Tuning the mean nearest-neighbour distance of Mg2VBO6 (R3) by varying the strain along [11-20] under uniaxial stress

Search over strain along [11-20] under uniaxial stress for Mg2VBO6 (R3), target mean nearest-neighbour distance 1.638 Å within 0.001 Å, using PBEsol in Quantum ESPRESSO 7.5. Choice of setting is restricted to -4.5, -3, -1.5 and 0 %.

Beginning at 0 %: 1.647 Å. So far the value is too high. It is known that stretching a crystal usually moves its atoms apart, so the next run uses -1.5 % and gives 1.642 Å.

The last two points, joined by a straight line, give about -2.7 %. Closest available is -3 %, giving 1.638 Å. That meets the target of 1.638 Å within tolerance after three runs. Search complete.